**Ba2Zr6BCl17 (I4/m): locating a target in-plane stress as a function of biaxial strain in the (110) plane**

The biaxial strain in the (110) plane at which the in-plane stress of Ba2Zr6BCl17 (I4/m) reaches 0.512 GPa, within 0.100 GPa, is determined from PET-MAD-S 1.6 calculations performed with UPET. Runs could be performed at -2.4, -1.2, +1.2 and +2.4 % only.

An initial run at -2.4 % yields -1.566 GPa. The current value was too low. Given that more stretching needs more tensile stress, a run at +1.2 % was carried out, and 0.562 GPa was found. With this value, the target of 0.512 GPa is reached within the tolerance after two runs, and the search was stopped.